At which pressure does the volume per atom of MgTe (P6_3mc) come to 33.224 Å³, within 0.200 Å³? This is determined here with PET-OMat-S calculations carried out in UPET. Runs can be carried out only at 0, 1.5, 3 and 4.5 GPa, so the answer has to be found among these settings.

Starting at 0 GPa, the calculation returns 34.521 Å³. Pressure lowers the volume per atom, as is known from physics. With the current value too high, this fixes the side on which the next setting lies, and 3 GPa was therefore run. Its result was 32.035 Å³. Drawing a straight line through the last two runs places the target near 1.6 GPa. The closest setting that can be used is 1.5 GPa, and there the result is 33.195 Å³. This is close enough to the target to end the search, which took three runs in total.